**Search for the pressure that gives Mg2SeS (P3m1) a target lattice parameter c**

The question is at which pressure the lattice parameter c of Mg2SeS (P3m1) reaches 6.586 Å, within 0.009 Å. Calculations with r2SCAN+D3(BJ) in GPAW answer it. Runs are possible only at the following settings: 0, 1, 2 and 4 GPa.

The first run is made at 0 GPa. It gives 6.603 Å. The current value is too high. It is known that pressure usually shortens the lattice parameters. The next setting is chosen on that basis. The run uses 2 GPa. It gives 6.519 Å.

One result is above the target and one below, at 0 GPa and 2 GPa. The next setting, 1 GPa, lies between them. It gives 6.560 Å. The settings 0 GPa and 1 GPa are neighbours in the range. The target of 6.586 Å lies between their results. Neither result is within the tolerance. The closer one is 0 GPa, with 6.603 Å. A straight line between the two results reaches the target at about 0.4 GPa.

The table that follows records each run of the procedure above in its order of execution.

```
pressure (GPa)  c (Å)
0               6.603
2               6.519
1               6.560
```